To find out at which strain along [010] under uniaxial stress the volume per atom of Cr2Mo2C3 (C2/m) equals 10.907 Å³ within 0.005 Å³, a series of SevenNet-l3i5 runs was made in SevenNet 0.13.0. Keep in mind that results exist only at -1.5, -0.75, 0, +0.75 and +1.5 %.

At 0 %, the first result is 10.917 Å³. So far the result is too high. We know that stretching a crystal usually gives it more volume, so the search moves to -1.5 %. That run gives 10.856 Å³. The target lies between the results at -1.5 % and 0 %, so the next run is at -0.75 %, in between. It gives 10.894 Å³. This search has no setting that works. The target of 10.907 Å³ sits between the results for -0.75 % and 0 %, which are next to each other among the available settings, and neither is close enough. Of the two, 0 % comes nearest with 10.917 Å³. A linear interpolation gives about -0.33 % for the target.